## Searching crystals that contain antimony for a target volume per atom

The target is a volume per atom of 24.2 Å³ with a tolerance of 0.5 Å³, among 15 crystals that contain antimony. Calculations use WC in GPAW, one candidate at a time.

The table lists the known mean atomic mass of every candidate.

```
candidate       structure  mean atomic mass (u)
SrCa2SbN           P4/mmm                  60.7
NaSnSb             P4/nmm                  87.8
AlGa2SbN2            P3m1                  52.7
ScPdSb       half-Heusler                  91.0
Al3GaSb2As2         P-4m2                  68.0
GaIn2Sb3             Imm2                 110.8
Ga3Sb2P              Imm2                  80.6
AlSb          zinc blende                  74.4
GaSb          zinc blende                  95.7
NaMgSb             P4/nmm                  56.4
AlGaSbAs              R3m                  73.3
AlGaSbP              P3m1                  62.4
AlGa2SbAs2           P3m1                  73.0
Ga2SbAs             P-4m2                  84.0
InAlSb2             P-4m2                  96.3
```

Among crystals that contain antimony, a higher mean atomic mass has mostly gone with a larger volume per atom in earlier results, and the search uses this. GaSb is calculated first and gives 28.5 Å³. Since the value exceeds the target, we pick Ga3Sb2P, with a lower mean atomic mass of 80.6 u. Its result is 25.6 Å³. By a linear estimate, the target corresponds to a mean atomic mass of about 73.3 u. The next candidate is AlGaSbAs, nearest at 73.3 u, which gives 26.0 Å³. Contrary to what its mean atomic mass suggests, the value for AlGaSbAs moved away from the target. Factors other than the mean atomic mass matter, and the search goes on. Since the value exceeds the target, we pick Al3GaSb2As2, with a lower mean atomic mass of 68.0 u. Its result is 25.8 Å³. To bring the value down, the next choice has a lower mean atomic mass: AlGaSbP, with 62.4 u, giving 24.6 Å³. This is the crystal the search was looking for. It took five runs.